Which of 14 crystals that contain aluminium has an elastic constant C13 of 21.99 GPa, within 1.00 GPa? We calculate the elastic constant C13 one candidate at a time with PBE+D3(BJ) in CP2K.

Earlier calculations give the following values of mean nearest-neighbour distance for the candidates:

| candidate | structure | mean nearest-neighbour distance (Å) |
|---|---|---|
| Al2GaP3 | P3m1 | 2.36 |
| AlGaIn2Sb4 | R3m | 2.73 |
| AlInB2Sb4 | P-4m2 | 2.45 |
| Al3As2P | P3m1 | 2.41 |
| Al2GaInP4 | R3m | 2.38 |
| AlInSe3 | P6_3/mmc | 2.56 |
| AlP | wurtzite | 2.36 |
| AlInAs2 | P-4m2 | 2.52 |
| BaAlSi | P-6m2 | 2.83 |
| AlBAs2 | P-4m2 | 2.22 |
| InAlN2 | P-4m2 | 1.98 |
| AlIn2As3 | P3m1 | 2.55 |
| AlInSbAs | P3m1 | 2.56 |
| Al2GaSb2As | P3m1 | 2.56 |

The choice is guided by earlier results for crystals that contain aluminium, where a larger mean nearest-neighbour distance mostly went along with a lower elastic constant C13.

The calculation for Al2GaP3, our first candidate, gives an elastic constant C13 of 43.63 GPa. The value is above the target. A larger mean nearest-neighbour distance is therefore sought, and AlInAs2 (2.52 Å) is calculated next, giving 48.54 GPa. This step, to AlInAs2, went against the expected trend and away from the target. So the mean nearest-neighbour distance is only part of the picture, and the search continues. Since the result is too high, I chose a crystal with a larger mean nearest-neighbour distance next, namely AlGaIn2Sb4 (2.73 Å), and it gives 25.02 GPa. Following a straight line through the last two points, we look for a mean nearest-neighbour distance near 2.76 Å. That leads to BaAlSi (2.83 Å), with a result of 22.43 GPa. That matches the target within the tolerance. This crystal is the one we were looking for.